### A target formation energy among crystals of three elements

Which of 13 crystals of three elements has a formation energy of -1.4674 eV/atom, to within 0.0800 eV/atom? We calculate the formation energy with MACE-MPA-0 in MACE, one candidate at a time. Earlier calculations give the following values of mean nearest-neighbour distance for the candidates.

```
candidate         mean nearest-neighbour distance (Å)
YGa3N4 (R-3m)                                    2.19
FeCoTe2 (Imm2)                                   2.61
MnCd3S4 (Pmm2)                                   2.50
Sc5AlN6 (C2/m)                                   2.20
Nb3AlCo8 (C2/m)                                  2.48
ZrVMn (Imma)                                     2.60
NbMoSi (P3m1)                                    2.49
HfTaGe2 (P4/mmm)                                 2.65
Al4CdCo (Pmma)                                   2.47
Co3Cu3Sn2 (R-3m)                                 2.54
Lu2Hf2O7 (Fd-3m)                                 2.12
AuHgPb8 (C222)                                   3.01
CoNiRu (P3m1)                                    2.52
```

The choice is guided by what earlier results show for crystals of three elements, namely that a larger mean nearest-neighbour distance mostly comes with a higher formation energy.

We calculate CoNiRu first and obtain 0.1637 eV/atom. That is too high, so next we take a crystal with a smaller mean nearest-neighbour distance: Lu2Hf2O7, whose mean nearest-neighbour distance is 2.12 Å. It gives -3.7277 eV/atom. The linear estimate from the last two results places the target near a mean nearest-neighbour distance of 2.35 Å. The closest remaining candidate is Al4CdCo, at 2.47 Å, which yields -0.1821 eV/atom. The result lies above the target. We therefore move to YGa3N4, with a smaller mean nearest-neighbour distance of 2.19 Å, and obtain -0.3411 eV/atom. The search ends without a match. On the results so far and the rule guiding the search, the crystal sought should have a mean nearest-neighbour distance between 2.12 Å and 2.19 Å, yet none of the untried candidates falls in that range. The closest result was that of YGa3N4, at -0.3411 eV/atom.